### Finding the thickness of a film with (001) faces at which AlN (rock salt) reaches a target minimum direct gap

Target: a minimum direct gap of 3.703 eV for AlN (rock salt), with a tolerance of 0.020 eV. We vary the thickness of a film with (001) faces and calculate each case with rSCAN in GPAW. Structure relaxation was done first, with r2SCAN, and the values here build on those structures. Any run has to use one of 4, 6.1, 8.1 and 10.1 Å. Settings in between are not available.

Run one, at 10.1 Å: 3.828 eV. The first run used an end of the available range and gave a value above the target. Only settings on one side remain, so 8.1 Å is run next. It gives 3.798 eV. Right direction, too short a step. At 6.1 Å, further on, we get 3.702 eV. The result matches 3.703 eV within the tolerance, which ends the search after three runs.